For Hf2TaNbGe4 (Pmmm), the aim is a density of 10.88 g/cm³ within 0.03 g/cm³. The biaxial strain in the (001) plane is varied, and each setting is calculated with PBEsol in the unnamed plane-wave code. The calculations are restricted to the following settings: -1.2, 0, +1.2 and +2.4 %.

The first run, at 0 %, gives 11.07 g/cm³. Because stretching a crystal usually lowers its density, a result that is too high tells us which side of the range to try next. We therefore choose +1.2 % and obtain 10.94 g/cm³. That moved in the right direction, though not far enough. Continuing to +2.4 % gives 10.81 g/cm³. No available setting meets the tolerance. The neighbouring settings +1.2 % and +2.4 % give results on either side of the target of 10.88 g/cm³, but neither is close enough. The closer of the two is +1.2 %, at 10.94 g/cm³. A straight line between the two results reaches the target at about +1.8 %.

All runs discussed so far are summarized in the following table, listed in the sequence in which they were carried out.

```
strain (%)	density (g/cm³)
0	11.07
1.2	10.94
2.4	10.81
```